We searched for the biaxial strain in the (0001) plane that brought the volume per atom of Zr4C3N (R-3m) to 12.53 Å³, to within 0.02 Å³, using PBEsol calculations in VASP. Only a fixed set of settings was available for the simulations: -2.25, -1.5, -0.75 and 0 %.

The search began at -2.25 %, which gave 12.14 Å³.

With the current value too low, the search drew on a basic fact: stretching a crystal usually gives it more volume. Following it, the next run was made at -1.5 % and gave 12.27 Å³.

According to a linear estimate from the last two points, the target lay at about 0.00 %. The run at 0 %, the nearest setting, gave 12.54 Å³.

With that, the target of 12.53 Å³ was met, and the search stopped.

For reference, the runs appear below in the sequence in which they were performed.

| strain (%) | volume per atom (Å³) |
|---|---|
| -2.25 | 12.14 |
| -1.5 | 12.27 |
| 0 | 12.54 |